### The biaxial strain in the (100) plane that gives ZrPtS4 (P2/m) a chosen band gap

For ZrPtS4 (P2/m), the aim is to locate the biaxial strain in the (100) plane at which the band gap equals 0.57 eV within 0.01 eV. The runs below were done with PBE+D3(BJ) in VASP. Calculations for this entry are available only at -3, -2, -1 and 0 %.

The search begins at 0 %, where the result is 0.59 eV. Too high at the extreme setting, so the next run moves inward. At −2 % the result is 0.52 eV. A straight line through the last two runs reaches the target at about −0.6 %. The nearest available setting is −1 %, which gives 0.57 eV. The result lies within the allowed deviation from the target, so the search ends after three runs.

For reference, every run mentioned so far appears below, in the sequence in which it was performed.

| strain (%) | band gap (eV) |
|---|---|
| 0 | 0.59 |
| −2 | 0.52 |
| −1 | 0.57 |